From a pool of 10 crystals that contain oxygen, one candidate at a time is calculated with PBE+D3(BJ) in CP2K, with the goal of finding a minimum direct gap of 1.33 eV to within 0.10 eV. The mean nearest-neighbour distance of each candidate, known from earlier calculations, is listed below.

| candidate | mean nearest-neighbour distance (Å) |
|---|---|
| Ga2O3 (Ia-3) | 1.9642 |
| Mg2SiO4 (spinel) | 1.7919 |
| LiBO2 (P3m1) | 1.5184 |
| K3IO (Pm-3m) | 2.8575 |
| La2O3 (P-3m1) | 2.4398 |
| ZnSO4 (F-43m) | 1.5601 |
| LaAgSO (P4/nmm) | 2.5244 |
| MgO (Pm-3n) | 1.9997 |
| MgSnO2 (Imma) | 2.0775 |
| HgSO4 (F-43m) | 1.6118 |

Previous results for crystals that contain oxygen reveal an inverse correlation: those with a larger mean nearest-neighbour distance mostly exhibit a smaller minimum direct gap. This informs the order of evaluation. Ga2O3 is calculated first and gives 2.33 eV. The result is above the target, so La2O3, with a larger mean nearest-neighbour distance of 2.4398 Å, is calculated next and gives 3.96 eV. The result for La2O3 moved away from the target, contrary to the rule of thumb, indicating that the mean nearest-neighbour distance alone does not determine the outcome. The search therefore continues. Since the result lies above the target, the next candidate should have a larger mean nearest-neighbour distance. The choice is K3IO (2.8575 Å), giving 1.11 eV. As this falls short of the target, a crystal with a smaller mean nearest-neighbour distance is chosen next: LaAgSO, with 2.5244 Å, which gives 1.39 eV. As this matches the target within the tolerance, the crystal sought has been found and the search terminates.